Search among films with (010) faces for a given ionisation energy

Which of the 10 films with (010) faces has an ionisation energy of 6.13 eV, within 0.10 eV, is found by calculating candidates in turn with rev-vdW-DF2 in CP2K. Before these calculations, the structures were relaxed with PBE. The table gives the band gap of the candidates, taken from earlier calculations.

```
candidate       crystal structure                     film  band gap (eV)
ZrHfO4(010)                     –   10 Å, O at the surface          3.314
Sc4InN5(010)                 Immm                    4.6 Å          1.061
Ge3TeSeS(010)                  Cm                   10.0 Å          0.737
ZrHfSO3(010)                    –   10 Å, S at the surface          2.350
Si3Ge3SnC(010)                 Cm                    3.8 Å          0.710
ZrHfSeO3(010)                   –  10 Å, Se at the surface          1.906
LiSbSe2(010)               P2_1/m                   11.5 Å          0.427
AlIn2AsP2(010)               Imm2                   12.4 Å          1.124
Ga5AsP4(010)                   Cm                    3.9 Å          1.805
Rb2NiTe2(010)                Immm                    8.2 Å          0.544
```

Within films with (010) faces, earlier results show that candidates with a larger band gap mostly have a higher ionisation energy. The next candidate is chosen accordingly.

We start with AlIn2AsP2(010). The result is 5.34 eV. Too low, so a larger band gap is chosen: ZrHfSeO3(010), at 1.906 eV. Result: 6.66 eV. A line through the last two points meets the target at a band gap of about 1.592 eV. Ga5AsP4(010), with 1.805 eV, lies closest and yields 5.55 eV. The search ends without a match. From the results so far and the rule that guided the search, the wanted crystal should have a band gap between 1.805 eV and 1.906 eV, but none of the untried candidates falls in that interval. The closest result was that of ZrHfSeO3(010), at 6.66 eV.